Here the mean nearest-neighbour distance of ZrHf4Ta5Si6 (P3) should come out at 2.7035 Å, within 0.0040 Å. The unknown is the biaxial strain in the (0001) plane. We search for it with PET-OMat-S runs in UPET. We can only run the calculations at 0, +1.2, +2.4 and +3.6 %.

The first run is at 0 %. It gives 2.6612 Å. The result so far is too low. Physics gives a guide here: stretching a crystal usually moves its atoms apart. Following it, we choose +1.2 % and obtain 2.6761 Å. A linear estimate from the last two points puts the target near +3.4 %. We run at +3.6 %, the closest setting on offer, and get 2.7107 Å. The results at +1.2 % and +3.6 % bracket the target. We try +2.4 %, which lies between them, and get 2.6925 Å. The search ends without a match. Results for the neighbouring settings +2.4 % and +3.6 % bracket 2.7035 Å, but neither is close enough. We keep +3.6 %, which gives 2.7107 Å. A straight line between them meets the target near +3.1 %.